### Finding a target Young's modulus among crystals that contain gadolinium

To find, among 13 crystals that contain gadolinium, the one with a Young's modulus of 141.93 GPa, within 4.00 GPa, I calculated the candidates one by one using MACE-MPA-0 in MACE 0.3.16. From earlier calculations, the mean nearest-neighbour distance of each candidate is already known, as the table below shows.

```
candidate  structure  mean nearest-neighbour distance (Å)
Gd3GaO6           R3                               2.1244
Gd2SeO2        P-3m1                               2.4636
GdNi3B         Pm-3m                               2.1861
CeGd2O3        I-4m2                               2.3283
EuGd2O3         Imm2                               2.3043
GdGa2InO6         Cm                               1.9700
GdYCuO4         Cmcm                               2.1305
Gd2YSbC       P4/mmm                               2.6645
GdYH2O4           Pm                               1.6369
GdScIn      P6_3/mmc                               3.1280
LaGdCuO4        I4mm                               2.1750
SmGd       NiAs type                               3.5804
KGdSn2O6      P4/mmm                               2.1948
```

Since earlier results for crystals that contain gadolinium show that a larger mean nearest-neighbour distance mostly comes with a lower Young's modulus, I let this guide the choice.

My first choice was GdNi3B, and its Young's modulus turned out to be 63.86 GPa.

That is too low, so next I took a crystal with a smaller mean nearest-neighbour distance: GdGa2InO6, whose mean nearest-neighbour distance is 1.9700 Å. It gave 120.36 GPa.

Being too low, the result pointed to a crystal with a smaller mean nearest-neighbour distance. That was GdYH2O4, at 1.6369 Å, with a result of 141.81 GPa.

This is therefore the crystal the search was meant to find, reached after three runs.